Finding the shear strain between [1-100] and [0001] that gives Al2GaN3 (P6_3mc) a wanted minimum direct gap

Using PBE in ABINIT 10.8.3, the minimum direct gap of Al2GaN3 (P6_3mc) is calculated at several values of the shear strain between [1-100] and [0001] until it comes to 2.93 eV, within 0.01 eV. Possible runs are restricted to the settings 0, +1.8, +3.6 and +5.4 %.

The first run, at 0 %, gives 3.05 eV. First run: extreme setting, value too high. Only the settings on one side remain, so +1.8 % comes next. Result: 3.03 eV. Not far enough yet. The next setting, +3.6 %, lies further in the same direction and gives 2.99 eV. From the last two results, a straight line meets the target at roughly +6.3 %. The run at +5.4 %, the closest available, gives 2.93 eV. With this, the target 2.93 eV is met within the tolerance. The search is complete.